AlIn3P4 (P-43m): setting the minimum direct gap by strain along [111] under uniaxial stress

This section looks for the strain along [111] under uniaxial stress that brings the minimum direct gap of AlIn3P4 (P-43m) to 1.674 eV within 0.004 eV. Each run is an r2SCAN calculation in the unnamed plane-wave code. The available settings are -3, -2, -1 and 0 %. Nothing in between can be computed.

The first setting is 0 %, which gives 1.687 eV. The first run used the setting at one end of the range, and its result was already too high. That leaves only the settings on one side, so the next run uses -1 %, which gives 1.666 eV. No available setting hits the target. The settings -1 % and 0 % are neighbours, and 1.674 eV falls between their results without either coming close enough. The best we have is -1 %, which gives 1.666 eV. Interpolating linearly between them, the target would be reached at about -0.6 %.